### Looking through crystals that contain phosphorus for a given elastic constant C44

We search 13 crystals that contain phosphorus for an elastic constant C44 of 104.24 GPa, within 3.00 GPa, calculating one candidate at a time with PBEsol in VASP 6.6.1.

Here is the mean nearest-neighbour distance for each candidate, taken from earlier calculations.

```
candidate,mean nearest-neighbour distance (Å)
V6PN2 (P-31m),2.01
GaB3P4 (P-43m),2.04
GaAlP2 (P-4m2),2.36
Al5BiP4 (I-4),2.40
GaBP2 (R3m),2.07
CdPbP2 (I-42d),2.57
Ga5SbAs2P2 (I-4m2),2.43
In6AsP5 (P3m1),2.55
KCdP (P4/nmm),2.91
Ga2InAsP2 (I-4m2),2.42
BaPd2GeP (P4mm),2.69
KTiPBr2 (P-6m2),2.62
In2SbP (P3m1),2.62
```

Earlier results for crystals that contain phosphorus show that those with a larger mean nearest-neighbour distance mostly have a lower elastic constant C44. We use that to pick which candidate to try.

First up is GaBP2. It comes out at 73.43 GPa. The result is below the target, so we go for a smaller mean nearest-neighbour distance. With V6PN2, at 2.01 Å, we get 103.83 GPa. This crystal fits 104.24 GPa, and the search ends here after two runs.